Which of 10 crystals that contain palladium had a maximum atomic spin moment of 3.2 μB, within 0.1 μB? The maximum atomic spin moment was calculated for one candidate at a time with r2SCAN in GPAW. The calculations started from structures that had already been relaxed with PBEsol.

Previous calculations supplied the starting point, namely the density of states near the Fermi level of each candidate, listed here.

```
candidate     structure  DOS within 0.2 eV of the Fermi level (states/eV per atom)
FeCo2Pd          P4/mmm                                                       0.74
MnFe2Pd3           Pmmm                                                       0.53
Fe2CoPd          I4/mmm                                                       0.82
MnPd          CsCl type                                                       0.45
Ni2Pd              Immm                                                       1.24
Fe2CoPd          P4/mmm                                                       0.80
VPd3         Cu3Au type                                                       0.81
Fe2Co2Ni3Pd        Pmm2                                                       0.56
Fe2Pd              Immm                                                       0.72
Fe5Co2PdPt2      P4/mmm                                                       0.57
```

Previous calculations on crystals that contain palladium had shown a tendency for the maximum atomic spin moment to be smaller when the density of states near the Fermi level was higher. That tendency guided which candidate came next.

The calculation for VPd3, the first candidate, gave 1.6 μB. The value was too low, pointing to a lower density of states near the Fermi level. The next candidate, MnFe2Pd3 with 0.53 states/eV per atom, gave 3.9 μB. Fitting a straight line to the two latest results gave a density of states near the Fermi level of about 0.62 states/eV per atom. The nearest remaining candidate, Fe5Co2PdPt2 with 0.57 states/eV per atom, yielded 3.2 μB. The match was close enough to 3.2 μB, and the search among the crystals ended with this one.